The candidates are 15 crystals of space group I4/mmm. The goal is a formation energy of −2.0038 eV/atom, within 0.1000 eV/atom. Each candidate is calculated separately with PBEsol in Quantum ESPRESSO 7.5.

For each candidate, the mean nearest-neighbour distance is already known from earlier calculations. The table shows these values.

```
candidate   mean nearest-neighbour distance (Å)
Zr2HfO6                                  2.1873
WMoO6                                    1.8761
Cu5Br4F                                  2.3472
Ti2Pd                                    2.7114
Cr2Al                                    2.4337
Cd4PtRh                                  2.7233
TiW2                                     2.6978
Ti4Al3Cu                                 2.7642
Na5Cl4F                                  2.5757
CaTa2Bi2O9                               2.0909
Hf2VN3                                   2.1437
HfTa2O6                                  2.1479
SnPb2SeS2                                2.9212
TiH2                                     1.8952
BaTa2Bi2O9                               2.1090
```

In earlier results for crystals of space group I4/mmm, the mean nearest-neighbour distance and the formation energy mostly rise together. Candidates with a larger mean nearest-neighbour distance are therefore expected to have a higher formation energy. This guides the choice.

The first calculation is for Zr2HfO6. The formation energy is −3.5345 eV/atom.

The value falls short of the target. A crystal with a larger mean nearest-neighbour distance is chosen next: Na5Cl4F, at 2.5757 Å. It gives −1.9097 eV/atom.

This crystal meets the tolerance. The search among candidates is complete.